Searching among crystals that contain zirconium for a given shear modulus

Which of 14 crystals that contain zirconium has a shear modulus of 60 GPa, within 7 GPa? To answer this, we calculate the shear modulus of one candidate after another with PET-OMAD-S in UPET. Earlier work has established the formation energy of all candidates. The values are as follows.

```
candidate    structure  formation energy (eV/atom)
Zr2Si4Ge3C3       P3m1                       0.072
Lu3ZrP4          Pm-3m                      -1.403
ZrNb2B6           R-3m                      -0.895
ZrNb3Si4          Pmm2                      -0.468
ZrHf2MoSi8        C222                      -0.600
ZrHf2Si3N8          P1                      -1.265
ZrHf2B6           R-3m                      -1.060
Zr3Si2GeN8          Pm                      -0.996
Zr3Hf             Imm2                       0.000
Zr2Ti2C3N         R-3m                      -1.156
Zr2HfN3          P-3m1                      -1.970
ZrTaN2             P-6                      -1.509
MgZrAl4N6           Cm                      -1.408
ZrSiGe4Sn2          Cm                       0.052
```

Among crystals that contain zirconium, a higher formation energy has mostly gone together with a lower shear modulus in earlier results. We use this tendency to choose among the candidates.

The first candidate is Zr3Hf. Its shear modulus comes out as 34 GPa. Since the value is too low, the next candidate should have a lower formation energy. We choose ZrNb3Si4 (-0.468 eV/atom), which gives 58 GPa. This meets the requirement, and the search is complete after two runs.